Choice of a crystal among crystals that contain indium by minimum direct gap

Among 12 crystals that contain indium, which one reaches a minimum direct gap of 0.32 eV within 0.07 eV? WC calculations in Quantum ESPRESSO test one candidate at a time. Before these calculations, the structures had been relaxed with PBE.

The mean atomic mass of the candidates, known in advance, is listed below.

```
candidate     structure  mean atomic mass (u)
GaInN2           Pmc2_1                  53.1
AlInBN3            P3m1                  32.4
ScIn3O6              R3                  48.5
InAlN2           P4/nmm                  42.5
GaIn3P4           P-43m                  67.3
AlIn2AsP2          P3m1                  65.6
Sc8AlInN10         R-3m                  32.1
AlGa2InO6            R3                  37.7
In2S3                Cc                  65.2
InP         zinc blende                  72.9
Al2InAs3           P3m1                  65.6
NaInO2             R-3m                  42.5
```

For crystals that contain indium, earlier results link a higher mean atomic mass to a smaller minimum direct gap in most cases. The choice of the next candidate follows this trend.

For the first candidate, GaIn3P4, the minimum direct gap comes out as 0.47 eV.

This is too high, so the next candidate has a higher mean atomic mass: InP, at 72.9 u. It gives 0.29 eV.

The result lies within the tolerance, so this crystal is the one sought. The search took two runs.